I want to find the biaxial strain in the (0001) plane at which the volume per atom of TaW2MoN4 (P3m1) reaches 12.065 Å³, within 0.020 Å³, using PET-OMAD-S calculations in UPET. The settings open to me are -1.2, 0, +1.2 and +2.4 %, and nothing else.

The first run, at 0 %, gives 11.902 Å³.

So far the result is too low. I know that stretching a crystal usually gives it more volume, so the next setting to try was +1.2 %. It gave 12.055 Å³. This is within tolerance, so the search ends after two runs.